Which of 15 crystals of space group C2/m that contain oxygen has a density of 7.460 g/cm³, within 0.200 g/cm³? We calculated the density one candidate at a time with PBE in VASP.

The table gives the known mean atomic mass of every candidate.

```
candidate   mean atomic mass (u)
Ba2SO5                      48.3
LuAlSi2O7                   33.6
In2Ge2O7                    44.3
Ti3SiO8                     25.0
MnPt3O8                     64.0
Ti2NbVO8                    30.6
Na2VPtO4                    44.5
LiCrO2                      22.7
LuFeAg2O4                   63.8
Nb2Cu2O7                    38.6
Zr3SiO8                     35.8
Sc4GeO8                     29.3
NaLiSc2O4                   23.0
HfGe3O8                     43.7
AlIn2Cu3O6                  45.3
```

The choice is guided by earlier results for crystals of space group C2/m that contain oxygen, in which a higher mean atomic mass mostly came with a higher density.

1. The first candidate is Na2VPtO4, whose density comes out as 5.354 g/cm³.
2. The value is below the target, and the next candidate therefore has a higher mean atomic mass. For MnPt3O8, with 64.0 u, the result is 9.946 g/cm³.
3. Since the result is too high, we chose AlIn2Cu3O6, whose mean atomic mass is lower at 45.3 u, and obtained 5.814 g/cm³.
4. A straight line through the last two results puts the target at a mean atomic mass of about 52.7 u. Of the remaining candidates, Ba2SO5 (48.3 u) comes nearest, and it gives 4.355 g/cm³.
5. With Ba2SO5 the value moved the wrong way, so the mean atomic mass is not the only factor at work, and we carried on with the remaining candidates. Since the result is too low, we chose LuFeAg2O4, whose mean atomic mass is higher at 63.8 u, and obtained 7.440 g/cm³.

The result falls within the tolerance, so this is the crystal the search was looking for.